# A crystal with the wanted elastic constant C11 among crystals that contain aluminium

The question was which of 11 crystals that contain aluminium has an elastic constant C11 of 236.3 GPa, within 7.0 GPa. I calculated the elastic constant C11 one candidate at a time with MACE-MPA-0 in MACE.

Earlier calculations already give the volume per atom of every candidate, listed below.

```
candidate    structure  volume per atom (Å³)
Al2Ni7Ge2        P-6m2                  12.5
Al3Pt       Cu3Au type                  14.8
AlNiCuRh         F-43m                  12.7
Nb3AlC2       P6_3/mmc                  13.7
TiAl2Mo3C2        P3m1                  13.3
TiAlCu2         P4/mmm                  13.7
Al4Pt3Rh            R3                  14.5
AlIn3Sb3N         P3m1                  29.2
AlNi3C           Pm-3m                  10.7
AlGaS3             R-3                  18.3
Nb2AlCo          F-43m                  15.4
```

Earlier results for crystals that contain aluminium show that those with a larger volume per atom mostly have a lower elastic constant C11, so I used that to guide the choice.

First up was AlNiCuRh, with a result of 166.1 GPa.

Since the result was too low, I moved to a crystal with a smaller volume per atom, AlNi3C (10.7 Å³), and got 333.5 GPa.

A straight line through the last two results puts the target at a volume per atom of about 11.9 Å³. Of the candidates left, Al2Ni7Ge2 comes nearest (12.5 Å³), and it gave 258.7 GPa.

Unfortunately, the search ended without finding it. What the results and the search rule point to is a volume per atom between 12.5 Å³ and 12.7 Å³, and there is no untested candidate left in that range. The closest value was that of Al2Ni7Ge2, at 258.7 GPa.